### Matching a wanted elastic constant C11 within crystals of space group Fm-3m

Which of 12 crystals of space group Fm-3m has an elastic constant C11 of 115.1 GPa, within 4.0 GPa? We calculate the elastic constant C11 one candidate at a time with r2SCAN in GPAW.

Values of the volume per atom from earlier calculations are available for all candidates and appear in the table that follows.

| candidate | volume per atom (Å³) |
|---|---|
| Cs2NaYCl6 | 30.919 |
| Cs2AgBiBr6 | 36.569 |
| K2PtCl6 | 25.677 |
| Cs3Bi | 51.523 |
| Rb2NaYCl6 | 29.933 |
| LiAg7 | 17.024 |
| Cs2PtCl6 | 30.288 |
| Cd6Mo | 21.361 |
| Cs2NaInCl6 | 29.432 |
| Li6CdCl8 | 18.643 |
| Ag3Sn | 19.040 |
| Rb2PtCl6 | 27.289 |

Among crystals of space group Fm-3m, a larger volume per atom has mostly gone with a lower elastic constant C11 in earlier results, which helped direct the search.

For the first candidate, Cs3Bi, the calculation gives 12.4 GPa. The result is below the target, so Cd6Mo, with a smaller volume per atom of 21.361 Å³, is calculated next and gives 113.8 GPa. Since this result lies within the tolerance, the crystal is the one sought, and no further candidates were needed.